# Screening of crystals of space group P3m1 that contain sulfur for a specified formation energy

The task is to find which of 15 crystals of space group P3m1 that contain sulfur has a formation energy of −0.26 eV/atom, to within 0.03 eV/atom. The formation energy is calculated for one candidate at a time with LDA in Quantum ESPRESSO. For each candidate, the volume per atom from previous calculations is tabulated below.

| candidate | volume per atom (Å³) |
|---|---|
| ZnCdHgS3 | 22.293 |
| TaWSeS3 | 18.215 |
| ZnHgTeS | 25.729 |
| Al4Se3S | 23.075 |
| HfMoTeS3 | 19.857 |
| BaHfS3 | 23.632 |
| Hg2SeS | 26.286 |
| ZnCdHg2Te2S2 | 27.190 |
| CdHgTeS | 28.698 |
| Pb3TeSeS | 28.124 |
| MgZnSeS | 21.715 |
| PtSeS | 17.773 |
| Zn2CdS3 | 20.251 |
| HgPbSeS | 29.924 |
| In4Se3S | 26.951 |

The selection draws on earlier results for crystals of space group P3m1 that contain sulfur, in which a larger volume per atom has mostly been accompanied by a higher formation energy.

1. First candidate: MgZnSeS, giving a formation energy of −1.05 eV/atom.
2. This is below the target, so a crystal with a larger volume per atom was chosen next: HgPbSeS, whose volume per atom is 29.924 Å³. It gives −0.22 eV/atom.
3. The last two results, joined by a straight line, point to a volume per atom of about 29.528 Å³. CdHgTeS, with 28.698 Å³, is the closest remaining candidate and gives −0.27 eV/atom.

The target is met by CdHgTeS, at −0.27 eV/atom. The search took three runs.